**A target band gap among crystals that contain sodium**

We now seek, among 9 crystals that contain sodium, a crystal with a band gap of 3.981 eV, allowing 0.100 eV. The band gap is obtained with TASK in VASP for one candidate after another. The structures used here are not relaxed with the present method but had been relaxed earlier with r2SCAN.

For every candidate the mean atomic mass is already known, and the table below lists it.

```
candidate       structure  mean atomic mass (u)
Na2HgSnTe2S2         Fmm2                    86
NaLi2Lu3Rh3Sb3       Imm2                   103
Na3AsS4             I-42m                    34
NaMg2AlTe4          I-42m                    76
NaNbO3               P4mm                    33
NaAlS2              I-42d                    29
NaLuRhSb            F-43m                   106
Na2LiLu3Rh3Sb3       Imm2                   104
NaTaO3                R3c                    50
```

Among crystals that contain sodium, a higher mean atomic mass has mostly gone together with a smaller band gap in earlier results, and the search makes use of this. The first candidate is NaLi2Lu3Rh3Sb3, whose band gap comes out as 0.810 eV. The result lies below the target. We therefore turn to a crystal with a lower mean atomic mass, namely NaTaO3 (50 u), and obtain 3.973 eV. The result meets the target of 3.981 eV within the tolerance, and this crystal is the one sought.